# Screening oxygen vacancies by defect formation energy

Among 13 oxygen vacancies, we want one whose defect formation energy is 2.620 eV, within 0.200 eV. The defect formation energy is calculated for each candidate in turn, with r2SCAN+D4 in the unnamed code.

The maximum shift of a host atom for each candidate is already known from earlier calculations:

```json
[
  {"candidate": "MgZnSiO4", "crystal structure": "Imma", "defect": "O vacancy (next to 1 Mg, 1 Si and 2 Zn), cell of 27 atoms", "max. shift of a host atom (Å)": 0.27},
  {"candidate": "Ca3InO", "crystal structure": "Pm-3m", "defect": "O vacancy, cell of 34 atoms", "max. shift of a host atom (Å)": 0.13},
  {"candidate": "Bi2SeO5", "crystal structure": "Aem2", "defect": "O vacancy (site 4 of 6), cell of 31 atoms", "max. shift of a host atom (Å)": 0.49},
  {"candidate": "Ba2SiO4", "crystal structure": "Pnma", "defect": "O vacancy (site 1 of 3), cell of 27 atoms", "max. shift of a host atom (Å)": 0.15},
  {"candidate": "ZnO", "crystal structure": "zinc blende", "defect": "O vacancy, cell of 31 atoms", "max. shift of a host atom (Å)": 0.21},
  {"candidate": "Ba6NO3F2", "crystal structure": "C2/m", "defect": "O vacancy (site 1 of 2), cell of 35 atoms", "max. shift of a host atom (Å)": 0.12},
  {"candidate": "MgZn3Cd2O6", "crystal structure": "Cm", "defect": "O vacancy (site 1 of 6), cell of 35 atoms", "max. shift of a host atom (Å)": 0.34},
  {"candidate": "K2O", "crystal structure": "antifluorite", "defect": "O vacancy, cell of 47 atoms", "max. shift of a host atom (Å)": 0.21},
  {"candidate": "In4AsPO10", "crystal structure": "P1", "defect": "O vacancy (site 6 of 10), cell of 31 atoms", "max. shift of a host atom (Å)": 0.39},
  {"candidate": "InGaZnO4", "crystal structure": "Imma", "defect": "O vacancy (next to 2 Ga, 1 In and 1 Zn), cell of 27 atoms", "max. shift of a host atom (Å)": 0.73},
  {"candidate": "Mg2Zn5O7", "crystal structure": "R3m", "defect": "O vacancy (site 6 of 7), cell of 41 atoms", "max. shift of a host atom (Å)": 0.18},
  {"candidate": "MgZnO2", "crystal structure": "R-3m", "defect": "O vacancy (next to 6 Mg), cell of 31 atoms", "max. shift of a host atom (Å)": 0.02},
  {"candidate": "Ba2BiSbCl2O4", "crystal structure": "Amm2", "defect": "O vacancy, cell of 29 atoms", "max. shift of a host atom (Å)": 0.20}
]
```

Within oxygen vacancies, the defect formation energy is mostly lower when the maximum shift of a host atom is larger, based on earlier results. We lean on that here.

For the first candidate, the O vacancy in In4AsPO10, the defect formation energy is 4.744 eV. That is too high, so we move to a crystal with a larger maximum shift of a host atom: the O vacancy in Bi2SeO5, at 0.49 Å. It gives 2.634 eV. That matches the target of 2.620 eV, and the search ends with this crystal.